The question was what biaxial strain in the (110) plane brings the strain normal to the plane of In2Ge2O7 (Fd-3m) to 0.44 %, give or take 0.10 %. I searched for the answer with r2SCAN in the unnamed plane-wave code. Runs are possible only at -1, -0.5, +0.5 and +1 %.

Starting at +0.5 %, I got a value of -0.47 %. The value so far was too low. Since a crystal that is stretched in a plane usually gets thinner across it, I knew which side to go to, and the next run at -0.5 % gave 0.48 %. This meets the target of 0.44 % within the tolerance, and I ended the search after two runs. Interpolating between the runs, exactly 0.44 % would be reached at about -0.458 %.